Which of 11 crystals of two elements has a minimum direct gap of 2.5 eV, within 0.2 eV? I worked through them one at a time with rev-vdW-DF2 calculations in CP2K. Earlier calculations give the volume per atom of each candidate, listed in the table below.

```
candidate    structure  volume per atom (Å³)
HfO2          P4_2/nmc                 10.88
BaSe3          P-42_1m                 29.07
AlAs          wurtzite                 23.48
CdTe          wurtzite                 36.23
TiO2             Fd-3m                 24.63
HfS2          P4_2/nmc                 20.12
GeN2              Pa-3                  8.93
AlN          rock salt                  8.40
BAs        zinc blende                 13.91
HgTe            P3_221                 32.15
Ge3N4           P6_3/m                 12.80
```

For crystals of two elements, earlier results show that those with a larger volume per atom mostly have a smaller minimum direct gap, so I used that to guide the choice. The first run, on Ge3N4, gives 1.8 eV. That is too low. The next candidate has a smaller volume per atom. It is GeN2, at 8.93 Å³, and it gives 2.5 eV. This is the one, and the search ends here.